Au2S (Pn-3m): solving for the biaxial strain in the (001) plane at a wanted volume per atom

Target: volume per atom of Au2S (Pn-3m) equal to 24.513 Å³ within 0.005 Å³, varying biaxial strain in the (001) plane. Method r2SCAN, code VASP 6.6.1. There are no runs outside -1, 0, +1 and +2 %, so intermediate settings cannot be checked.

A first run at 0 % yields 24.479 Å³. Current result: too low. Stretching a crystal usually gives it more volume, so the correction points one way, and +2 % is the next run. It gives 24.529 Å³. A straight-line estimate through the last two runs gives about +1.4 %. Running the nearest setting, +1 %, yields 24.511 Å³. That is within the tolerance of the target, so the search stops here after three runs.